Among 12 films that contain indium, one with an ionisation energy of 4.76 eV to within 0.06 eV is sought. Candidates are calculated one after another, using LAK in VASP 6.6.1. Geometries were taken from a prior relaxation with PBEsol. For each candidate, the band gap from earlier calculations is given in the following table.

| candidate | crystal structure | film | band gap (eV) |
|---|---|---|---|
| InP(110) | – | 8 Å, P at the surface | 1.836 |
| InAgO2(11-20) | R-3m | 6.6 Å | 0.941 |
| GaInAs2(100) | Pmn2_1 | 8.3 Å | 1.566 |
| ScInN2(001) | I4_1/amd | 4.5 Å | 0.416 |
| GaInSb2(11-20) | P3m1 | 8.9 Å | 1.179 |
| AlIn4P5(11-20) | R3m | 8.2 Å | 1.889 |
| InN(11-20) | wurtzite | 8.8 Å | 0.722 |
| Al2GaInP4(010) | Cm | 7.9 Å | 1.943 |
| In2SbP(110) | – | 8 Å, Sb at the surface | 0.790 |
| LiInTe2(11-20) | P3m1 | 9.0 Å | 1.657 |
| In3Sb2As(100) | I-4m2 | 6.8 Å | 0.395 |
| ScAlInN3(010) | Imm2 | 8.9 Å | 2.090 |

Earlier results for films that contain indium show that those with a larger band gap mostly have a higher ionisation energy. This guides the choice of candidates.

The first calculation, for GaInAs2(100), gives 5.24 eV.

Since the value exceeds the target, the search moves to a smaller band gap and takes GaInSb2(11-20) (1.179 eV). Its result is 4.88 eV.

From the last two results, a linear estimate locates the target at a band gap of about 1.050 eV. InAgO2(11-20), at 0.941 eV, is the closest candidate left and gives 5.35 eV.

Contrary to expectation from the band gap, the result for InAgO2(11-20) is further from the target. The search proceeds with the remaining candidates. With the value too high, the next choice is In3Sb2As(100), whose band gap of 0.395 eV is smaller. The calculation gives 4.76 eV.

With this result the target of 4.76 eV is met within the tolerance, and the search among the crystals ends here.